Here is the search for a density of 4.0 g/cm³, within 0.3 g/cm³, among 11 crystals that contain silver. The density was calculated for one candidate at a time, with r2SCAN in the unnamed code.

We already have the mean atomic mass for all of them, as listed here.

| candidate | mean atomic mass (u) |
|---|---|
| TlAgHg2Te4 (I-42m) | 153 |
| ZnCuAgSiS4 (I-4) | 49 |
| Cu2AgSn (Cmcm) | 88 |
| TiAgRuW (P4mm) | 110 |
| LiZrNbAg (Pmm2) | 75 |
| NiAg2Sn (P4/nmm) | 98 |
| TaAg5 (C2/m) | 120 |
| TiCuAg (P3m1) | 73 |
| Ti2CuAg (P4/mmm) | 67 |
| In2AgAu5O4 (Pm) | 116 |
| NbAgS3 (R3c) | 59 |

I chose candidates with one trend in mind: in earlier results for crystals that contain silver, those with a higher mean atomic mass tend to have a higher density.

First up was TlAgHg2Te4, at 7.2 g/cm³. Too high, so I moved to a crystal with a lower mean atomic mass, namely TiAgRuW (110 u), which gave 11.5 g/cm³. The value for TiAgRuW moved away from the target rather than towards it, a sign that the mean atomic mass alone doesn't decide things. Being above the target, this pointed towards a lower mean atomic mass, so I took ZnCuAgSiS4 next, with a mean atomic mass of 49 u, and got 4.2 g/cm³. This crystal fits the target, so no further candidates needed checking.